Target: a volume per atom of 31.179 Å³ for InAlSb2 (P-4m2), within 0.010 Å³. Calculations with LDA in VASP search over strain along [001] under uniaxial stress. Runs can be made at -0.75, 0, +0.75 and +1.5 % and at no other settings.

The search starts at 0 % and gets 31.101 Å³. It is known that stretching a crystal usually gives it more volume. With the current value too low, the next setting is +0.75 %, giving 31.175 Å³. That meets the target of 31.179 Å³ within tolerance. The search stops here, after two runs.